A search over crystals of space group Pa-3 for a target volume per atom

Among 11 crystals of space group Pa-3, which one has a volume per atom close to 17.70 Å³? We accept anything within 0.60 Å³. Each run is an LDA calculation in the unnamed plane-wave code. The mean atomic mass is available for all candidates. Here are the values:

```
candidate,mean atomic mass (u)
RuO2,44.4
PdSb2,116.6
IrO2,74.7
PtSb2,146.2
TaSe2,113.0
TaO2,71.0
NbO2,41.6
TaTe2,145.4
TaS2,81.7
ZnSb2,103.0
AuSb2,146.8
```

Among crystals of space group Pa-3, earlier results link the two properties. A higher mean atomic mass mostly comes with a larger volume per atom. That guides the next choice.

We start with TaTe2. The result is 25.48 Å³.

That is too high. So we want a crystal whose mean atomic mass is lower. We take ZnSb2, with a mean atomic mass of 103.0 u. It gives 23.42 Å³.

Too high. We move to TaO2, whose mean atomic mass is lower at 71.0 u. That gives 10.37 Å³.

Fit a line through the two latest results. It suggests a mean atomic mass of roughly 89.0 u. Among the rest, TaS2 is closest with 81.7 u. That gives 17.72 Å³.

That is close enough to the target. This crystal is the one, and it took four runs to find.